The question is which of 16 crystals that contain silver reaches a linear thermal expansion coefficient at 300 K of 21 ×10⁻⁶/K, within 1 ×10⁻⁶/K. Candidates are calculated one after another using PET-OMAD-S in UPET 0.3.1. The candidates, with bulk modulus as known from earlier calculations:

```
candidate	bulk modulus (GPa)
AlAg3 (Cu3Au type)	106.29
Al2CuAg (R3m)	100.63
Mg2AgPdSb2 (P-4m2)	68.54
LiMg2Ag3 (P-3m1)	60.36
Mg2AgRh (Heusler)	94.06
Mg2NiAgSb2 (P-4m2)	71.84
AgInTe2 (R-3m)	55.30
AgRh3 (Cu3Au type)	230.72
Mg4AgPd3Sb4 (P-43m)	77.80
YAg2 (I4/mmm)	83.42
Mg2AgAuSb2 (P-4m2)	65.72
Cs2InAgCl6 (Fm-3m)	31.81
AgPd3 (Cu3Au type)	158.27
Li3AgBr4 (Pm-3m)	35.50
AlGaAg2Te4 (I-4)	46.63
Ni2AgSn (Heusler)	150.71
```

Earlier results for crystals that contain silver show that those with a higher bulk modulus mostly have a smaller linear thermal expansion coefficient at 300 K. This guides the choice. Starting with Mg4AgPd3Sb4: 14 ×10⁻⁶/K. To raise the result, the next crystal has a lower bulk modulus: Cs2InAgCl6, at 31.81 GPa. Its calculation gives 28 ×10⁻⁶/K. The last two results give a linear estimate of about 54.80 GPa for the bulk modulus. Among the remaining crystals AgInTe2 is closest, at 55.30 GPa. It gives 21 ×10⁻⁶/K. AgInTe2 meets the target with 21 ×10⁻⁶/K, after three runs.